The candidates are 10 crystals that contain indium. The goal is a band gap of 1.0 eV, within 0.1 eV. Each candidate is calculated separately with r2SCAN in VASP 6.6.1. Before these calculations, the structures had been relaxed with PBEsol. Each candidate's mean atomic mass is available before the search starts. The values are as follows.

| candidate | mean atomic mass (u) |
|---|---|
| AlInCu2Se4 (I-4) | 73.10 |
| KInH2O2 (Pm) | 31.32 |
| InNiCu (P3m1) | 79.02 |
| InCu5 (P-6m2) | 72.09 |
| AlGaIn2N4 (R3m) | 47.80 |
| Sc2GaInO6 (R3) | 37.04 |
| Ga2In2SbAs3 (R3m) | 89.45 |
| In2CdO4 (spinel) | 58.01 |
| ScIn2BiO6 (P-3m1) | 57.96 |
| AlIn3SbAsP2 (Cm) | 78.76 |

Earlier results for crystals that contain indium show that those with a higher mean atomic mass mostly have a smaller band gap. This guides the choice of candidates.

The first candidate is InNiCu. Its band gap comes out as 0.0 eV.

The result lies below the target. The search moves to a lower mean atomic mass. The next candidate is In2CdO4, with 58.01 u. It yields 1.6 eV.

From the two latest results, a linear estimate puts the target at a mean atomic mass of 65.89 u. The next candidate is InCu5, whose mean atomic mass is 72.09 u. The calculation gives 0.0 eV.

The interval for the wanted mean atomic mass is now bounded by 58.01 u and 72.09 u. This interval follows from the results so far and the search rule. No untried candidate lies inside it, so the search ends here. In total, three runs were made. The nearest value came from In2CdO4, at 1.6 eV.